Selecting from crystals of space group Pm-3m by effective hole mass

Task: find which of 9 crystals of space group Pm-3m had an effective hole mass of 0.657 mₑ, within 0.030 mₑ. The effective hole mass was calculated with PBEsol in Quantum ESPRESSO 7.5, one candidate at a time.

The minimum direct gap of each candidate was already known from earlier calculations:

| candidate | minimum direct gap (eV) |
|---|---|
| K3TeF | 2.47 |
| Sr3NCl3 | 1.11 |
| Li3BrO | 4.32 |
| Sr4Te3S | 1.65 |
| Sr3PCl3 | 1.48 |
| Ca3PH3 | 2.71 |
| K3SF | 2.47 |
| Sr3SbCl3 | 1.53 |
| Sr3AsCl3 | 1.49 |

Among crystals of space group Pm-3m, a larger minimum direct gap had mostly gone with a larger effective hole mass in earlier results. The search was steered by this.

1. First candidate: Sr3NCl3. Its effective hole mass came out as 0.528 mₑ.
2. To bring the value up toward the target, a larger minimum direct gap was tried: Sr3PCl3, at 1.48 eV, which gave 0.394 mₑ.
3. Sr3PCl3 went the wrong way, against the rule of thumb. The minimum direct gap evidently did not decide the result alone. Continued. Result too low. Moved to a larger minimum direct gap with Sr4Te3S (1.65 eV): 0.345 mₑ.
4. Against the rule of thumb, the value for Sr4Te3S moved further from the target. So the minimum direct gap was not the only factor, and the search continued. Since the value was too low, the next candidate needed a larger minimum direct gap. K3TeF, at 2.47 eV, was run and gave 0.652 mₑ.

Its result lay within the tolerance, so this was the crystal looked for. The search ended after four runs.